The question was which biaxial strain in the (0001) plane brings the density of GaIn3O6 (R3) to 7.16 g/cm³, give or take 0.01 g/cm³. I answered it with PBEsol runs in VASP. The calculations can only be done at -1, 0, +1 and +2 %, so those are the values to pick from.

I began with a run at +1 %. It came out at 7.02 g/cm³. We are too low at this point. It is known that stretching a crystal usually lowers its density. That points to -1 %, which gives 7.16 g/cm³. This lies within the tolerance of the target. The search took two runs.